This section looks for the shear strain between [001] and [010] at which the minimum optical phonon frequency of Na3BS3 (C2/c) is 33.1 cm⁻¹, within 0.4 cm⁻¹. All runs use PBEsol in VASP. The accessible settings are limited to 0, +1.5, +3 and +4.5 %, and no intermediate values can be run.

At 0 %, the first run gives 33.9 cm⁻¹. With the first run at the end of the available range and its result too high, all remaining candidates lie on one side. +1.5 % is tried next and gives 33.0 cm⁻¹. This meets the target of 33.1 cm⁻¹ within the tolerance, and no further runs are needed after two runs. Between the runs, interpolation puts the point of exactly 33.1 cm⁻¹ at about +1.33 %.